# Search for a target minimum direct gap among crystals that contain zinc

This section searches 9 crystals that contain zinc for a minimum direct gap of 1.3 eV, with a tolerance of 0.1 eV. The minimum direct gap of each candidate is computed in turn with Quantum ESPRESSO at the revPBE+D3(BJ) level. The geometries were taken from earlier relaxations with PBE.

The table lists the mean atomic mass of the candidates, which is already available.

| candidate | structure | mean atomic mass (u) |
|---|---|---|
| MgZnO2 | Cmmm | 30.4 |
| MgZnSe2 | Cmmm | 61.9 |
| Zn4CdSe4S | R3m | 72.2 |
| MgZnTe2 | Cmmm | 86.2 |
| ZnCd3Se4 | Cm | 89.8 |
| ZnCd3S4 | Cm | 66.4 |
| ZnSe | wurtzite | 72.2 |
| Mg2Zn2HgTe5 | R3m | 101.8 |
| ZnCd3Te4 | Cm | 114.1 |

For crystals that contain zinc, earlier results indicate that the minimum direct gap is mostly smaller when the mean atomic mass is higher. This rule guided the next choice.

Starting with MgZnO2, the calculated minimum direct gap is 2.2 eV. The result is too high, so a crystal with a higher mean atomic mass is chosen next: ZnCd3S4, with 66.4 u. It gives 1.3 eV. This crystal is therefore the one that was looked for.